The task is to find which of 14 crystals of three elements has an elastic constant C13 of 20.7 GPa, within 3.0 GPa. The elastic constant C13 is calculated for one candidate at a time, with PBE in CP2K.

For each candidate, the volume per atom is known from previous calculations. The table collects these values.

```
candidate	volume per atom (Å³)
Ge2PbC3 (P3m1)	14.642
Sn2PbC3 (P3m1)	17.664
HgAsSe2 (R-3m)	23.913
AgSbS2 (R3m)	24.484
SrHgTe2 (R-3m)	33.988
InAlN2 (P3m1)	13.349
SnPb3Te4 (P4/mmm)	35.090
LiYS2 (R-3m)	20.480
Cd2PbSe3 (P-3m1)	25.810
Al2AsP (R-3m)	17.517
YPd2Si2 (I4/mmm)	17.273
Bi2TeO2 (I4/mmm)	21.261
B2SbP (P-4m2)	14.838
CoNi3Sn4 (R3)	16.935
```

Among crystals of three elements, a larger volume per atom mostly goes with a lower elastic constant C13. Earlier results show this. The choice of candidate follows from it.

1. Ge2PbC3 is calculated first. Its elastic constant C13 is 41.4 GPa.
2. Too high. The next pick is LiYS2, whose volume per atom is larger, at 20.480 Å³. The result is 20.8 GPa.

This crystal is the one sought. The search ends.